Searching crystals of two elements for a target transverse speed of sound

We search 10 crystals of two elements for one with a transverse speed of sound of 3.50 km/s, within 0.08 km/s, computing candidates one by one with PBEsol in the unnamed code. The table below lists the mean nearest-neighbour distance for each candidate, as known from earlier calculations.

```
candidate	structure	mean nearest-neighbour distance (Å)
InAs	zinc blende	2.6358
PtSn	NiAs type	2.7314
NbMo	CsCl type	2.7667
LaS	rock salt	2.9028
WMo	P4/mmm	2.7187
PtBi	NiAs type	2.8055
InBi	zinc blende	2.9102
InAu2	I4/mmm	2.8172
Al2Co	antifluorite	2.4270
ZrO2	P4_2/nmc	2.0737
```

The choice is guided by earlier results for crystals of two elements: where the mean nearest-neighbour distance is larger, the transverse speed of sound is mostly lower. First up is WMo: 3.02 km/s. Below target, so we choose a smaller mean nearest-neighbour distance. InAs (2.6358 Å) gives 2.18 km/s. Contrary to the rule of thumb, InAs moved further from the target. Mean nearest-neighbour distance alone does not decide the outcome, and we carry on. With the result too low, we turn to Al2Co, which has a smaller mean nearest-neighbour distance (2.4270 Å). Result: 3.51 km/s. With this result, the crystal that was looked for is found after three runs.